Effective electron mass across crystals of space group C2/m: searching for a target value

Out of 10 crystals of space group C2/m, the goal is one with an effective electron mass of 0.995 mₑ, within 0.040 mₑ. Candidates are calculated one after another with PBEsol in CP2K. Before these calculations, the structures had been relaxed with a different method, r2SCAN.

Previous calculations have already provided the minimum direct gap of all candidates, as shown here:

| candidate | minimum direct gap (eV) |
|---|---|
| HfMoN2O2 | 1.0 |
| Lu2ScAlO6 | 3.8 |
| CdSnO3 | 0.7 |
| In2O3 | 0.8 |
| ZrPtSn2S8 | 0.8 |
| TaAlO4 | 4.5 |
| ZrHf2GeO8 | 2.3 |
| CdSiO3 | 1.7 |
| Na2TaO3 | 0.9 |
| HfCdO3 | 2.8 |

For crystals of space group C2/m, previous results suggest that the minimum direct gap and the effective electron mass tend to rise together. So a candidate with a larger minimum direct gap is likely to have a larger effective electron mass as well.

The calculation for In2O3, the first candidate, gives 0.142 mₑ. That is too low, so the next candidate should have a larger minimum direct gap: HfCdO3, with 2.8 eV. It gives 0.397 mₑ. Too low. A larger minimum direct gap should help, so TaAlO4 is next, with a minimum direct gap of 4.5 eV, and it gives 1.171 mₑ. Fitting a straight line to the last two results gives a minimum direct gap of about 4.1 eV. The remaining candidate closest to that is Lu2ScAlO6 (3.8 eV), and it comes out at 0.543 mₑ. The search stops here with nothing found. Based on the runs so far and the rule used to pick candidates, the minimum direct gap of the crystal we are looking for has to be between 3.8 eV and 4.5 eV. Of the candidates not yet tried, none lands inside that window. For reference, the best we saw was 1.171 mₑ for TaAlO4.